Search over biaxial strain in the (0001) plane for a prescribed mean nearest-neighbour distance of AlN (wurtzite)

To identify the biaxial strain in the (0001) plane giving a mean nearest-neighbour distance of 1.8590 Å (tolerance 0.0008 Å) for AlN (wurtzite), we performed LDA calculations in SIESTA 5.4.2 at several settings. Runs are available at -1.5, -1, -0.5 and 0 % and at no other settings.

A calculation at -1 % gives a value of 1.8650 Å. Because stretching a crystal usually moves its atoms apart, a result that is too high points towards -1.5 %. The calculation at that setting gives 1.8595 Å. As this falls within the tolerance, the search stops, having taken two runs in total.